Which of the crystals of four elements meets a target bulk modulus?

Which of 8 crystals of four elements has a bulk modulus of 132 GPa, within 4 GPa? To answer this, the bulk modulus is calculated candidate by candidate at the MACE-MPA-0+D3(BJ) level using MACE. The formation energy of each candidate, known from earlier calculations, is listed below.

```
candidate   structure  formation energy (eV/atom)
MgCd3Se2S2       Cmm2                     -0.8070
SiGe3N4O2          P1                     -0.9703
MgZnCd2Se4       P3m1                     -0.7561
Lu2TaNbO8          P2                     -3.4362
ScInCdO4          R3m                     -2.2652
ZnHg2Te2S        P3m1                     -0.1763
Al2GaInO6       P-3m1                     -2.5487
Si3Ge2SnN8         Pm                     -0.6256
```

For crystals of four elements, earlier data suggest that the bulk modulus is mostly lower where the formation energy is higher, which is used to direct the search.

The search starts with SiGe3N4O2, yielding 90 GPa. The result is below the target, so ScInCdO4, with a lower formation energy of -2.2652 eV/atom, is calculated next and gives 134 GPa. The target is reproduced within the tolerance, and this crystal is accordingly selected.